# Finding the shear strain between [11-20] and [1-100] that gives RbLuSe2 (R-3m) a chosen minimum direct gap

At which shear strain between [11-20] and [1-100] does the minimum direct gap of RbLuSe2 (R-3m) come to 2.54 eV, within 0.01 eV? I answered this with calculations using revPBE+D3 in SIESTA. Only 0, +2.25, +4.5 and +6.75 % can be used as settings.

I started at +4.5 %, which gives 2.64 eV. The first result exceeds the target. To find out which way to go, I made a second run at 0 % and obtained 2.78 eV. A straight line through the last two runs reaches the target at about +7.7 %. The nearest available setting is +6.75 %, which gives 2.54 eV. The value is within the tolerance, so the search was complete after three runs.

For reference, all of these runs are collected in the following table in the order I made them.

| strain (%) | minimum direct gap (eV) |
|---|---|
| 4.5 | 2.64 |
| 0 | 2.78 |
| 6.75 | 2.54 |